From 13 crystals that contain nitrogen, a crystal with a maximum zone-centre phonon frequency without LO shift of 582.9 cm⁻¹, within 8.0 cm⁻¹, is to be found. Candidates are calculated singly with PET-OMAD-S in UPET.

Known values of the mean atomic mass for all candidates are as follows.

```json
[
  {"candidate": "TaWMoN3", "structure": "P-6m2", "mean atomic mass (u)": 83.79},
  {"candidate": "TiNb3N4", "structure": "Pm-3m", "mean atomic mass (u)": 47.83},
  {"candidate": "ZrTiN2", "structure": "P4/mmm", "mean atomic mass (u)": 41.78},
  {"candidate": "ZrTiCN", "structure": "P4/mmm", "mean atomic mass (u)": 41.28},
  {"candidate": "Sc7BN8", "structure": "Cmmm", "mean atomic mass (u)": 27.35},
  {"candidate": "Ti4CN3", "structure": "P4/mmm", "mean atomic mass (u)": 30.69},
  {"candidate": "Sc2AlIn2N5", "structure": "R-3m", "mean atomic mass (u)": 41.66},
  {"candidate": "YSc2AlN4", "structure": "C2/m", "mean atomic mass (u)": 32.73},
  {"candidate": "ZrTaV2N4", "structure": "R-3m", "mean atomic mass (u)": 53.76},
  {"candidate": "HfTiNbN3", "structure": "P3m1", "mean atomic mass (u)": 60.21},
  {"candidate": "Pb3BiN", "structure": "Pm-3m", "mean atomic mass (u)": 168.92},
  {"candidate": "Ni2BrN", "structure": "P-4m2", "mean atomic mass (u)": 52.82},
  {"candidate": "YAl3Ga2N6", "structure": "P3m1", "mean atomic mass (u)": 32.78}
]
```

Earlier results for crystals that contain nitrogen show that those with a higher mean atomic mass mostly have a lower maximum zone-centre phonon frequency without LO shift. This is used to guide the choice of candidates.

The search starts with TiNb3N4, for which 495.3 cm⁻¹ is obtained.

Too low. A lower mean atomic mass is chosen next, that of Sc7BN8 (27.35 u), which yields 694.3 cm⁻¹.

The linear estimate based on the last two results is a mean atomic mass of 38.81 u. ZrTiCN, with 41.28 u, is the closest candidate left, and 655.8 cm⁻¹ is obtained.

This is too high, so a crystal with a higher mean atomic mass is taken next: ZrTiN2, with 41.78 u. It gives 578.2 cm⁻¹.

This matches 582.9 cm⁻¹ within the tolerance, so the search is concluded with this crystal.